**Finding the biaxial strain in the (001) plane that gives P3N5 (Imm2) a desired mean nearest-neighbour distance**

Here the question is at which biaxial strain in the (001) plane the mean nearest-neighbour distance of P3N5 (Imm2) comes to 1.657 Å (within 0.001 Å). Calculations with LDA in VASP provide the answer. Runs are available at -3.6, -2.4, -1.2 and 0 % and at no other settings.

The first run, at 0 %, gives 1.659 Å.

The value so far is too high. Since stretching a crystal usually moves its atoms apart, the next run moved to -1.2 %, which gave 1.657 Å. This meets the target of 1.657 Å within the tolerance, which concludes the search.